Search among crystals that contain cobalt for a crystal with a given net spin moment per atom

Aim: a crystal among 12 crystals that contain cobalt with a net spin moment per atom of 0.35 μB, within 0.05 μB. Method: PBE in GPAW 26.7.0, one candidate at a time. Before these calculations, I had relaxed the crystal structures with PBEsol. Known values of the density of states near the Fermi level, from earlier calculations, for each candidate:

```
candidate    structure  DOS within 0.2 eV of the Fermi level (states/eV per atom)
CoNi2Cu           P2/m                                                       1.27
Co2PdPt           Pmmm                                                       1.12
Fe2Co3Pt3        P-4m2                                                       0.82
Fe2Co3Ni3         P4mm                                                       0.78
Mn3Co3Sn2        P-4m2                                                       1.15
SrCaCo2O5         Pmmm                                                       0.63
FeCo3       Cu3Au type                                                       1.10
Al4CoCu2Ir        P4mm                                                       0.29
KCoSe2            C2/c                                                       0.69
InCo2Ni           Cmmm                                                       1.51
FeCo2NiB2           Cm                                                       1.04
ScInCo6N2       P4/mmm                                                       0.60
```

Guide for the search: among crystals that contain cobalt, earlier results show that a higher density of states near the Fermi level mostly comes with a larger net spin moment per atom.

My first calculation is for Mn3Co3Sn2. It gives 1.47 μB.

Since the result exceeds the target, I choose ScInCo6N2, with a lower density of states near the Fermi level of 0.60 states/eV per atom. It yields 0.54 μB.

Too high. The next candidate has a lower density of states near the Fermi level: Al4CoCu2Ir (0.29 states/eV per atom). The result is 0.07 μB.

After three runs I end the search here. By the results so far and the rule I followed, the density of states near the Fermi level of the wanted crystal should lie between 0.29 states/eV per atom and 0.60 states/eV per atom. None of the remaining candidates has a value in that range. The nearest I came was 0.54 μB, for ScInCo6N2.